**Finding the biaxial strain in the (001) plane that gives ZrSi4GeN8 (I-4) a chosen strain normal to the plane**

The goal is a strain normal to the plane of 2.5 % for ZrSi4GeN8 (I-4), with a tolerance of 0.3 %. We vary the biaxial strain in the (001) plane and calculate each case with MACE-MPA-0 in MACE. Runs can only be made at -1.6, -0.8, +0.8 and +1.6 %.

We start at -0.8 %. The result is 1.3 %.

Here the result is too low. Since a crystal that is stretched in a plane usually gets thinner across it, we can tell where to look rather than guess. The next run uses -1.6 %, and it yields 2.6 %. That is close enough to 2.5 %, and we can stop here.